**Finding a crystal with a wanted volume per atom among crystals that contain gallium**

This search goes through 9 crystals that contain gallium to find one with a volume per atom of 28.51 Å³, within 0.40 Å³. The volume per atom is calculated with PBE+U in VASP, one candidate at a time. To guide the choice, the table below gives the known mean atomic mass for every candidate.

| candidate | structure | mean atomic mass (u) |
|---|---|---|
| RbGaNiF6 | Imma | 36.43 |
| GdGa10Ni2 | Cmcm | 74.76 |
| Ca2VGaO6 | Fm-3m | 29.68 |
| LiGaFeF6 | P321 | 27.39 |
| Na2Mn2Ga2O7 | P-3m1 | 31.33 |
| Al2GaCoO6 | R3 | 27.86 |
| NdGd2Ga10Rh | Pmmm | 89.92 |
| GdGaBi2 | I-42d | 161.23 |
| Gd2Ga2Rh15C3 | R-3m | 92.44 |

Earlier results for crystals that contain gallium show that those with a higher mean atomic mass mostly have a larger volume per atom. We can use this to guide the choice.

To start, we calculate GdGa10Ni2 and obtain 16.76 Å³. Because the result is too low, we choose Gd2Ga2Rh15C3, whose mean atomic mass of 92.44 u is higher. Its result is 15.02 Å³. Contrary to expectation, Gd2Ga2Rh15C3 moved the result away from the target. The mean atomic mass alone does not decide the outcome, and the search goes on. Because the result is too low, we choose GdGaBi2, whose mean atomic mass of 161.23 u is higher. Its result is 28.55 Å³. This is the crystal we were looking for, so the search is finished.